The task is to find, among 12 crystals that contain nickel, a crystal with an elastic constant C33 of 444.37 GPa, give or take 10.00 GPa. Calculations with PBEsol, carried out in GPAW, are made for one candidate after another. The formation energy of every candidate is already known from earlier calculations, as the following table shows.

```
candidate,structure,formation energy (eV/atom)
AlNiRh,P3m1,-0.3477
Ni3Pb2O2,R-3m,-0.4160
MnFeNi,P3m1,0.0183
NiPtRu2,P-6m2,0.1609
NiSe,NiAs type,-0.2878
NiRu2Mo,P-6m2,0.1240
AlNi,R-3m,-0.4122
VCoNiSi3,R3m,-0.4999
CoNi,P4/mmm,0.0038
AlNiRu,P3m1,-0.1571
Al2NiRh,P4/mmm,-0.8477
NiRu2Si2Ge,P4/mmm,-0.4532
```

Since earlier results for crystals that contain nickel show that a higher formation energy mostly goes with a higher elastic constant C33, the formation energy of each candidate serves as a guide in choosing which one to try.

Taking MnFeNi first, we obtain 574.58 GPa. That result is too high, so a crystal with a lower formation energy comes next: NiSe, whose formation energy is -0.2878 eV/atom. It gives 203.74 GPa. From the last two points, a straight line reaches the target at a formation energy of about -0.0892 eV/atom. We therefore calculate AlNiRu, whose formation energy of -0.1571 eV/atom is closest, and obtain 439.87 GPa. This is within the tolerance around the target of 444.37 GPa, so the crystal sought has been found.